### Finding the pressure for a target effective hole mass in LuNbO4 (P-4m2)

The question is at which pressure the effective hole mass of LuNbO4 (P-4m2) reaches 1.370 mₑ, within 0.003 mₑ. Calculations with PW91 in SIESTA answer it. The geometries come from an earlier relaxation with r2SCAN, a separate method. The available settings are limited to 0, 4, 8, 12 and 16 GPa.

The search starts at 0 GPa. The result is 1.416 mₑ. With the starting setting at the edge of what is available and its result above the target, the search can only proceed in one direction. It moves to 8 GPa, where the calculation returns 1.372 mₑ. The result falls inside the tolerance. The search is complete.